Out of 10 crystals of the CdI2 type, which one has a basal-plane Drude plasma energy of 2.74 eV, within 0.20 eV? We calculate basal-plane Drude plasma energy one candidate at a time with rev-vdW-DF2 in VASP.

Here is the volume per atom of each candidate, from earlier calculations:

```
candidate  volume per atom (Å³)
IrRu2                      13.8
RhTe2                      24.1
CoTe2                      22.4
PtRu2                      14.2
IrTe2                      24.6
PdSe2                      19.9
PtTe2                      25.1
NiTe2                      22.6
HfTe2                      29.8
PdS2                       17.1
```

Looking at earlier results for crystals of the CdI2 type, we see that a larger volume per atom usually comes with a lower basal-plane Drude plasma energy. That tells us where to look.

First up is PtTe2: 4.71 eV.

The value being too high, the search turns to HfTe2, which has a larger volume per atom (29.8 Å³). Its calculated value is 2.74 eV.

That's within the tolerance of the target, so we have found our crystal.